The pressure is varied until the calculated mean nearest-neighbour distance of MgSi2GeN4 (I-4) comes within 0.0020 Å of 1.8325 Å. All runs use PBEsol in VASP 6.6.1. Runs are restricted to the settings 0, 4, 8 and 16 GPa.

Starting at 0 GPa, the calculation gives 1.8693 Å. At this stage the result was too high. It is known that pressure usually brings the atoms closer together. Accordingly, the search moved to 4 GPa, where the calculated value was 1.8576 Å. A straight line through the last two runs reaches the target at about 12.6 GPa. The nearest available setting, 16 GPa, gives 1.8333 Å. This result lies within the tolerance, and the search ended.